**Finding the pressure that gives B2PN (P3m1) a chosen lattice parameter a**

Using VASP 6.6.1 with r2SCAN, we search for the pressure at which the lattice parameter a of B2PN (P3m1) equals 2.8760 Å within 0.0010 Å. Calculations can only be run at the following settings: 0, 1.5, 3 and 4.5 GPa.

We start at 1.5 GPa, which gives 2.8833 Å. At this stage the value is too high. We know that pressure usually shortens the lattice parameters, so we move to 4.5 GPa and obtain 2.8699 Å. A straight line through the last two runs reaches the target at about 3.1 GPa. The nearest available setting is 3 GPa, which gives 2.8766 Å. This is within the tolerance, so the search stops here.